The goal is to find the strain along the line at right angles to a shortest lattice vector under uniaxial stress that gives InS (single layer) a minimum direct gap of 2.132 eV, within 0.009 eV. Calculations with PBE in FLEUR are used for this. The crystal structures had been relaxed with PBEsol before these calculations. The calculations can only be done at -1.5, -0.75, 0, +0.75 and +1.5 %.

At 0 %, the first run gives 2.106 eV. This value is too low. One run does not show which way to go. So a second run is made at +0.75 %. It gives 2.058 eV. A straight line through the last two runs reaches the target at about -0.41 %. The nearest available setting is -0.75 %. It gives 2.151 eV. No setting meets the target of 2.132 eV. It falls between the results for -0.75 % and 0 %, which are neighbours. Both results miss the tolerance. The best choice is -0.75 %, which gives 2.151 eV. Linear interpolation puts the target at about -0.43 %.